### Searching over strain along [110] under uniaxial stress for a target uniaxial stress in NaAu2 (cubic Laves)

The task is to find the strain along [110] under uniaxial stress at which NaAu2 (cubic Laves) has a uniaxial stress of 0.603 GPa. A result within 0.100 GPa counts. We use PET-OMAD-S in UPET. The answer must come from the settings we can actually run. Those are -1.5, -0.75, +0.75 and +1.5 %, and only those.

First try: −1.5 %. This gives −1.415 GPa.

We are too low at the moment. Recall that more stretching needs more tensile stress. This points us to +0.75 %, which gives 0.560 GPa.

The result lies within the tolerance. The search is over after two runs.